To find which of 11 crystals that contain vanadium has a volume per atom of 10.25 Å³ within 0.40 Å³, we run PBEsol calculations in VASP 6.6.1, one candidate at a time. The candidates and their known mean atomic mass are as follows.

```
candidate  structure  mean atomic mass (u)
LuVIn           Fmm2                   114
V3Te2Se        P-6m2                    81
ScV2AgO6       I-42m                    35
VMo7N8          P3m1                    52
Hf2V2WC5        R-3m                    70
VW2Si3            Cm                    84
VPd2Pt2Ge       Pmmm                   121
VCrWN3          P3m1                    55
Nb2VN3         P-3m1                    46
V3WC4          P-3m1                    48
ZrVCo4Si4       C2/m                    49
```

Looking at earlier results for crystals that contain vanadium, a higher mean atomic mass usually comes with a larger volume per atom. The search makes use of this. The first candidate is V3Te2Se, with a volume per atom of 18.63 Å³. Too high, so a lower mean atomic mass is called for. The next choice is ScV2AgO6, at 35 u, and it yields 10.20 Å³. That settles it: this is the crystal the search set out to find.